# A crystal with a set minimum direct gap among crystals that contain gallium

The aim is to find, among 8 crystals that contain gallium, one with a minimum direct gap of 0.25 eV, within 0.05 eV. Candidates are calculated one by one with r2SCAN+SOC in VASP 6.6.1. All calculations use structures previously relaxed with r2SCAN.

The mean atomic mass is already known for every candidate:

```
candidate   structure  mean atomic mass (u)
Ga2AsP          P-4m2                  61.3
AgGaS2          P-4m2                  60.4
Ga4AsP3         P-43m                  55.8
Al3GaSbAs3        R3m                  62.1
Ga4SbP3         P-43m                  61.7
GaAgSe2         P-4m2                  83.9
Ga3Fe        P4_2/mnm                  66.3
AlGaO3            R3c                  28.9
```

Within crystals that contain gallium, earlier results indicate that the minimum direct gap is mostly smaller where the mean atomic mass is higher. This guides which candidate comes next.

First calculated is AlGaO3: 4.83 eV.

Above the target. Next is GaAgSe2, whose mean atomic mass is higher at 83.9 u, giving 0.26 eV.

This is the crystal the search was looking for.